## Searching crystals that contain gallium for a target mean nearest-neighbour distance

Which of 9 crystals that contain gallium has a mean nearest-neighbour distance of 2.137 Å, within 0.010 Å? This is found by calculations with r2SCAN in the unnamed plane-wave code, one candidate at a time. For each candidate, the mean atomic mass is known in advance. The values are as follows.

```
candidate      structure  mean atomic mass (u)
Ga2CuAgTe3Se          Cm                    97
Ti2Ga3              P4/m                    61
Sc3AlGaN5           Imm2                    30
Ga4Bi2AsP             Cm                   100
AlGaInAs3         C222_1                    73
Al3Ga2P5              C2                    38
NaGaS2             I-42d                    39
Ga4SbP3            P-43m                    62
La2Sc2Ga2InN7       Imm2                    51
```

For crystals that contain gallium, earlier results indicate that mean atomic mass and mean nearest-neighbour distance mostly rise together. The candidates are chosen with this in mind.

1. The search begins with Al3Ga2P5. It gives 2.367 Å.
2. The result is too high. A lower mean atomic mass is therefore sought. Sc3AlGaN5 is chosen (30 u), and it gives 2.131 Å.

This crystal meets the requirement. The search is finished after two runs.